### Search over pressure for a target lattice parameter a in HfTiS4 (P-4m2)

For HfTiS4 (P-4m2), the goal is a lattice parameter a of 4.1361 Å within 0.0080 Å, and the pressure that gives it is sought through PBE calculations in CP2K. The available settings were limited to 0, 4, 8, 12 and 16 GPa.

Starting at 4 GPa, the calculation gives 4.2477 Å. So far the result is too high, and because pressure usually shortens the lattice parameters, the search moves to 12 GPa. There the calculation gives 4.1695 Å. According to a straight line through the two latest runs, the target should be met near 15.4 GPa. The nearest setting, 16 GPa, gives 4.1363 Å. That result lies close enough to 4.1361 Å, so no further run is needed.